The share of Au replaced by Na at which the density of Au (bcc) reaches 14.4 g/cm³, within 0.9 g/cm³, was determined from r2SCAN calculations performed with VASP. Only the settings 0, 25, 50, 75 and 100 % could be sampled in the calculations.

A first run at 0 % gave 18.5 g/cm³. The first run sat at the edge of the available settings and exceeded the target. The search therefore moved inward to 25 %, where the result was 14.0 g/cm³. This meets the target: at 25 %, a value of 14.0 g/cm³ is obtained, close to 14.4 g/cm³, after two runs.